## Picking one of the crystals that contain molybdenum by its formation energy

To find which of 9 crystals that contain molybdenum had a formation energy of -0.3345 eV/atom (tolerance 0.0300 eV/atom), I calculated the formation energy candidate by candidate using GPAW with PBE.

Values of mean nearest-neighbour distance for all candidates were available from earlier calculations, as follows:

```
candidate         mean nearest-neighbour distance (Å)
Ta3Ir4MoSi4 (Pm)                                 2.48
W3MoB8 (P3m1)                                    1.94
Al5Mo (P6_322)                                   2.76
ZrNi6Mo (Pmm2)                                   2.50
AgPtMo2 (Pmm2)                                   2.74
TiMoC (R3m)                                      2.11
RuMo7 (P2/m)                                     2.70
Nb2Mo (I4/mmm)                                   2.78
ZrTiMoN3 (Pm)                                    2.11
```

Among crystals that contain molybdenum, earlier results showed mean nearest-neighbour distance and formation energy mostly rising together: a larger mean nearest-neighbour distance usually meant a higher formation energy. This guided the choice. First I calculated RuMo7. Its formation energy was 0.0612 eV/atom. Too high, so I moved to a smaller mean nearest-neighbour distance and tried Ta3Ir4MoSi4, whose mean nearest-neighbour distance is 2.48 Å. The result was -0.7248 eV/atom. Joining the last two results with a straight line gave about 2.59 Å for the mean nearest-neighbour distance needed. I picked ZrNi6Mo (2.50 Å), the nearest one left, and got -0.2746 eV/atom. After three runs, I stopped the search with nothing found. The target was -0.3345 eV/atom. The results and the search rule put the wanted mean nearest-neighbour distance between 2.48 Å and 2.50 Å, and no candidate left untried had a mean nearest-neighbour distance there. The nearest we got was ZrNi6Mo, with -0.2746 eV/atom.